To find which of 14 crystals that contain cobalt reaches a longitudinal speed of sound of 4.698 km/s to within 0.060 km/s, candidates were calculated in turn using EAM as implemented in LAMMPS.

Earlier calculations give the mean nearest-neighbour distance for each candidate, as shown below.

| candidate | mean nearest-neighbour distance (Å) |
|---|---|
| FeCoNi9Pt (P3m1) | 2.48 |
| Co2Ni2CuPd3 (Pmm2) | 2.56 |
| CoMo3 (Immm) | 2.63 |
| Al2Co2Cu (R-3m) | 2.58 |
| Fe3Co2Pd (P-3m1) | 2.47 |
| Co2NiPt (Pmmm) | 2.50 |
| FeCo2Pd (C2/m) | 2.51 |
| Fe7Co5Ni2 (P2/m) | 2.46 |
| FeCoPt (Imm2) | 2.54 |
| Co3Ni5 (P2/m) | 2.49 |
| Co2NiPt5 (I4/mmm) | 2.66 |
| Co3Ni2Ag (P-3m1) | 2.51 |
| FeCoNi2Pt4 (Pmmm) | 2.60 |
| CoCuAg2 (Pmm2) | 2.68 |

In earlier results for crystals that contain cobalt, the longitudinal speed of sound mostly falls as the mean nearest-neighbour distance rises, and this relation guided which candidate came next.

The first candidate is FeCoNi9Pt, whose longitudinal speed of sound comes out as 5.238 km/s.

Too high a value calls for a larger mean nearest-neighbour distance, so Co2Ni2CuPd3, with 2.56 Å, follows and gives 4.693 km/s.

Its result meets the target of 4.698 km/s within the tolerance, which identifies it as the crystal sought.